# Searching films with (10-10) faces for a crystal with a chosen ionisation energy

Calculations with WC in SIESTA, one candidate at a time, are used to find which of 12 films with (10-10) faces has an ionisation energy of 5.72 eV, allowing 0.05 eV.

Previous calculations supply the starting point here, namely the band gap of each candidate:

```
candidate,crystal structure,film,band gap (eV)
CdSe(10-10),wurtzite,7.5 Å,1.47
MgZn3O4(10-10),–,"11 Å, Mg at the surface",1.39
HgS(10-10),wurtzite,10.8 Å,0.78
Cd3TeSe2(10-10),–,"11 Å, Te at the surface",0.80
Cd3Se2S(10-10),–,"11 Å, S at the surface",1.38
ZnSnF6(10-10),R-3,7.6 Å,1.73
CdSn2Te3(10-10),P-3m1,7.8 Å,0.51
ZnS(10-10),wurtzite,9.8 Å,2.55
CdS(10-10),P6_3mc,10.9 Å,1.27
ZnO(10-10),–,"11 Å, Zn at the surface",1.10
Zn3CdO4(10-10),–,"11 Å, Cd at the surface",0.63
Na2LiF3(10-10),P-3m1,11.0 Å,5.30
```

Earlier results for films with (10-10) faces offer a useful guide: among them, a larger band gap mostly goes with a higher ionisation energy. That pattern shapes the choice of which candidate to try. First in line is MgZn3O4(10-10), with a calculated ionisation energy of 5.17 eV. That is too low, so the next candidate should have a larger band gap: ZnSnF6(10-10), with 1.73 eV. It gives 7.97 eV. On a linear estimate from the last two results, the target lies at a band gap near 1.46 eV. CdSe(10-10), with 1.47 eV, is the closest of the remaining crystals and gives 5.75 eV. With that, the target of 5.72 eV is met within the tolerance, and the search has found its crystal after three runs.